# AlB3P2N2 (R3m): pressure needed for a given lattice parameter a

At which pressure does AlB3P2N2 (R3m) have a lattice parameter a of 3.014 Å? Tolerance 0.003 Å. Runs use PET-OMat-S in UPET 0.3.1. Settings are limited to 0, 3, 6 and 9 GPa. Other values cannot be run.

Run 1, at 0 GPa, gives 3.056 Å. Value too high at this point. Pressure usually shortens the lattice parameters, so we try 3 GPa next. The run gives 3.038 Å. By a straight line through the last two points, the target lies at about 7.0 GPa. The run at 6 GPa, the closest setting available, gives 3.022 Å. Step helped, but too small. Continued to 9 GPa. Value: 3.007 Å. Target 3.014 Å sits between 6 GPa and 9 GPa. No available setting in between. Neither result is within the tolerance. Closest: 9 GPa, 3.007 Å. Straight-line estimate for the target: about 7.6 GPa.